The aim is to find the biaxial strain in the (0001) plane at which NiPdO2 (R-3m) has a Fermi velocity of 3.15 ×10⁵ m/s, within 0.01 ×10⁵ m/s. The runs use r2SCAN in the unnamed plane-wave code. Runs can be made at -1, -0.5, 0, +0.5 and +1 % only.

The first run, at 0 %, gives 3.10 ×10⁵ m/s. This lies below the target. To find the direction, a run at −0.5 % follows. It yields 3.12 ×10⁵ m/s. A straight line through the last two runs reaches the target at about −1.25 %. The nearest available setting is −1 %. It gives 3.15 ×10⁵ m/s. The value is within the tolerance of the target, so the search stopped.